I look for a transverse speed of sound of 6.139 km/s, within 0.200 km/s, among 11 crystals with the rock-salt structure. Each candidate is calculated separately with MS2 in VASP. The mean nearest-neighbour distance of every candidate is already known from earlier calculations. I list them here.

\begin{tabular}{lr}
\hline
candidate & mean nearest-neighbour distance (Å) \\
\hline
ScN & 2.2495 \\
TaC & 2.2240 \\
TaN & 2.1926 \\
TiN & 2.1171 \\
PbSe & 3.0684 \\
HfN & 2.2480 \\
PbS & 2.9636 \\
GaN & 2.1028 \\
SnSb & 3.0362 \\
InN & 2.3204 \\
HfC & 2.3062 \\
\hline
\end{tabular}

Among crystals with the rock-salt structure, a larger mean nearest-neighbour distance has mostly gone with a lower transverse speed of sound in earlier results. This guides my choice.

TaC comes first. It gives 3.941 km/s.

Too low a result was obtained, and the next candidate, TiN, was picked for its smaller mean nearest-neighbour distance of 2.1171 Å. Its result is 6.133 km/s.

That is the crystal sought. I needed two runs to find it.